**Search over pressure for a given shortest interatomic distance of MoS2 (2H-MoS2 type)**

This section determines, by r2SCAN+rVV10 calculations in the unnamed plane-wave code, the pressure that brings the shortest interatomic distance of MoS2 (2H-MoS2 type) to 2.399 Å with a tolerance of 0.002 Å. The set of permitted settings is limited to 0, 1.8, 4.2, 9, 18, 30, 45 and 60 GPa, and any run must use one of these.

Run one is made at 0 GPa and gives 2.404 Å. It is known that pressure usually brings the atoms closer together. With the present value too high, the search therefore moves to 4.2 GPa, which returns 2.390 Å. Fitting a straight line to the last two results puts the target at roughly 1.5 GPa. The closest setting that can be used is 1.8 GPa, and it gives 2.398 Å. With this the target of 2.399 Å is met to within tolerance, and no further runs are needed.